Worked example: searching crystals that contain niobium for a given shear modulus

Using UPET and PET-MAD-S 1.6, the shear modulus of 13 crystals that contain niobium is calculated candidate by candidate until one reaches 56 GPa within 5 GPa.

Before starting, we collect the formation energy of each candidate from earlier calculations in a table.

```
candidate  structure  formation energy (eV/atom)
Ta6NbC7         R-3m                       -0.73
HfNb3N4         Pmm2                       -1.50
TaNbCN          P321                       -0.83
Ta7Nb          Im-3m                        0.00
TaNbSi2       P4/mmm                       -0.16
Nb4WMo3       I4/mmm                       -0.07
Ta3NbC4       I4/mmm                       -0.73
NbSiC         P4/nmm                       -0.16
TaNbN2        P4/mmm                       -1.06
TiNb4C2N3       R-3m                       -1.06
Ta2Nb3VN6       P3m1                       -1.35
TiNbB2        P4/mmm                       -0.53
Nb2MoN3         Cmcm                       -0.98
```

To guide the choice, we use a trend from earlier results for crystals that contain niobium: those with a higher formation energy mostly have a lower shear modulus.

A first calculation on TaNbN2 returns 74 GPa.

To bring the result down, the search picks a crystal with a higher formation energy: TaNbCN (-0.83 eV/atom). It gives 157 GPa.

Against the rule of thumb, the result for TaNbCN moved away from the target, so formation energy is not all that counts. The search continues. To bring the value down, Ta7Nb is calculated (formation energy 0.00 eV/atom, higher): 32 GPa.

To bring the value up, the next candidate has a lower formation energy: TaNbSi2 (-0.16 eV/atom). It returns 57 GPa.

That result matches the target of 56 GPa, and the search stops after four runs.